Among crystals of space group P-1 that contain sulfur, one crystal with the wanted lattice parameter b

Among 16 crystals of space group P-1 that contain sulfur, the search is for a crystal with a lattice parameter b of 5.84 Å, allowing 0.07 Å. Each candidate's lattice parameter b is computed in turn with PBEsol in VASP 6.6.1.

As a guide, the following table gives the mean atomic mass of each crystal, already known.

| candidate | mean atomic mass (u) |
|---|---|
| ZnCuH4S2O10 | 19.84 |
| Fe2SbAsS2 | 62.08 |
| ZnH2SO5 | 19.94 |
| PdPtSe2S2 | 87.26 |
| Sb4S5O5 | 51.95 |
| PdPt3Se4S4 | 94.65 |
| Sn3TeSeS2 | 89.55 |
| Ba4Zr3HfS12 | 69.31 |
| Ta2NbWS8 | 74.59 |
| Pd3PtSe4S4 | 79.87 |
| CuH2SO5 | 19.74 |
| TaVS5 | 56.03 |
| Pt4Se3S | 131.16 |
| Zn2NiCuS8 | 42.46 |
| Ba4ZrHf3S12 | 78.04 |
| Ta4S5O5 | 68.86 |

Previous results for crystals of space group P-1 that contain sulfur reveal that the mean atomic mass and the lattice parameter b tend to rise together, those with a higher mean atomic mass mostly having a larger lattice parameter b. This helps to narrow the search. Beginning with Ta2NbWS8, the lattice parameter b is found to be 6.52 Å. Too high, then. Moving to a lower mean atomic mass leads to Sb4S5O5 (51.95 u), for which the calculation returns 5.23 Å. The target should lie near a mean atomic mass of 62.66 u, by a straight line through the last two results. Fe2SbAsS2 has 62.08 u, the nearest value left. The calculation gives 5.83 Å. This crystal fulfils the requirement, and no further candidates need to be examined.